# Selecting a crystal from crystals of space group I4mm by its density

Among 13 crystals of space group I4mm, the workflow searches for one with a density of 4.22 g/cm³ within 0.20 g/cm³. The density is obtained from LDA calculations in VASP, one candidate at a time.

The following table gives the mean atomic mass of every candidate, which is known in advance.

| candidate | mean atomic mass (u) |
|---|---|
| Zr2Hf2TiN5 | 65.73 |
| HfTi3Ge2 | 77.89 |
| In4BiSb3 | 129.19 |
| Zr2TiSnPb4O12 | 68.49 |
| RbSrLi2Se4 | 62.86 |
| InBiTeO2 | 96.68 |
| Cd4SnTe2S3 | 91.97 |
| RbCaLi2Se4 | 56.91 |
| Ti3NbGe2 | 63.63 |
| Mg4SnTe2S3 | 56.73 |
| RbBaLi2Se4 | 69.07 |
| InBiSeO2 | 86.95 |
| In4Bi3Sb | 151.00 |

For crystals of space group I4mm, earlier results indicate that the density is mostly higher where the mean atomic mass is higher. The search uses this to decide which candidate to try.

The first candidate is In4Bi3Sb, with a calculated density of 8.88 g/cm³. Since the value is too high, a candidate with a lower mean atomic mass is chosen next. This is InBiSeO2, whose mean atomic mass is 86.95 u, and its result is 8.57 g/cm³. The result is above the target. The search therefore moves to a crystal with a lower mean atomic mass, Mg4SnTe2S3 (56.73 u), which gives 4.34 g/cm³. That meets the target of 4.22 g/cm³ within the tolerance, and the search stops after three runs.